**Finding the strain along [100] under uniaxial stress that gives CaZn2Cu3 (Cmmm) a chosen volume per atom**

The volume per atom of CaZn2Cu3 (Cmmm) is to be brought to 15.960 Å³, within 0.020 Å³, by choosing the strain along [100] under uniaxial stress. PW91 calculations in SIESTA are used. The possible settings are -3, -1.5, 0, +1.5 and +3 %. Values between them were not calculated.

A first calculation at 0 % yields 16.181 Å³.
The result so far was too high. Since stretching a crystal usually gives it more volume, the next run used −1.5 %. It gave 16.076 Å³.
By a linear estimate, the target lies at about −3.2 %. The run is made at −3 %, the nearest possible setting. It yields 15.961 Å³.
This is close enough to the target. The search took three runs in all.